To find which of 12 point defects in crystals that contain oxygen has a change in volume per atom of 4.707 %, within 0.300 %, we run PET-OMat-S calculations in UPET 0.3.1 on one candidate at a time.

The table below lists the distance to the site's neighbours of every candidate, taken from earlier calculations.

```
candidate	crystal structure	defect	mean distance to neighbours (Å)
NaNiO2	C2/m	25% N	1.93
RuO2	rutile	12.5% Cl	2.31
Si3SnO8	P2/m	12.5% N	1.98
In2SiGeO7	Cm	Ga-doped, cell of 44 atoms	2.05
ScBiO3	R3c	Zr-doped, cell of 30 atoms	2.13
Ba3Zr2O7	I4/mmm	7.14% As	2.65
InGaZnO4	R3m	Sb-doped, cell of 28 atoms	2.19
Cu2O	Pn-3m	Cl-doped, cell of 24 atoms	2.20
Na5MnO4	Pmn2_1	12.5% N	1.75
MgAlInO4	R3m	Fe-doped, cell of 28 atoms	2.04
Ba2LaRuO6	P-1	F-doped, cell of 40 atoms	2.17
BiVO4	I4_1/a	Ti-doped, cell of 24 atoms	1.85
```

In earlier results for point defects in crystals that contain oxygen, the change in volume per atom mostly rises with the distance to the site's neighbours, so a larger distance to the site's neighbours points to a larger change in volume per atom. This guides our choice.

First comes Si3SnO8 with 12.5% N: 1.627 %.

Since the value is too low, the next candidate has a larger distance to the site's neighbours: Sb-doped InGaZnO4 with 2.19 Å, giving 4.613 %.

That matches 4.707 % closely enough, and we have found our crystal.